## Biaxial strain in the plane normal to [001] as a control on the volume per atom of BeS (zinc blende)

Which biaxial strain in the plane normal to [001] gives BeS (zinc blende) a volume per atom of 14.9 Å³, within 0.1 Å³, is the question here, and calculations with r2SCAN in the unnamed plane-wave code settle it. Runs are available at 0, +0.5, +1, +1.5 and +3 % and at no other settings.

Starting at +0.5 %, we find 14.5 Å³.

The value so far is too low. Since stretching a crystal usually gives it more volume, the search moves to +1 %, which gives 14.6 Å³.

Drawing a straight line through the two latest results puts the target near +2.50 %. At +3 %, the closest setting on offer, the result is 14.9 Å³.

With this result inside the tolerance, the search concludes.